**Matching a required volume per atom among crystals of space group Cm that contain arsenic**

The search covers 11 crystals of space group Cm that contain arsenic for a volume per atom of 22.68 Å³ ± 0.30 Å³. Each candidate is calculated separately with PET-MAD-S 1.6+D3(BJ) in UPET 0.3.1.

Each candidate's mean atomic mass is known in advance:

```
candidate,mean atomic mass (u)
Al2In2BAs5,66.90
AsPN2Cl4,34.46
Al3SbAsP,51.43
In3SbAsP,95.35
Ga3SbAsP,72.80
Al7As2P3N2,32.83
Ga3In3Sb2As4,91.40
In4SbAs2P,95.23
AlGa3As2P2,55.99
AlGa4Sb3As2,82.10
GaAlAs2,61.64
```

Among crystals of space group Cm that contain arsenic, a higher mean atomic mass has mostly gone with a larger volume per atom in earlier results. The search uses this to choose candidates.

Candidate one, In3SbAsP, yields 28.99 Å³.

The value is too high. AlGa3As2P2, whose mean atomic mass is lower at 55.99 u, gives 21.23 Å³.

A straight line through the last two results puts the target at a mean atomic mass of about 63.34 u. Closest among those left is GaAlAs2 (61.64 u), which gives 22.52 Å³.

That meets the target within the tolerance. This crystal is the one sought, and the search ends here.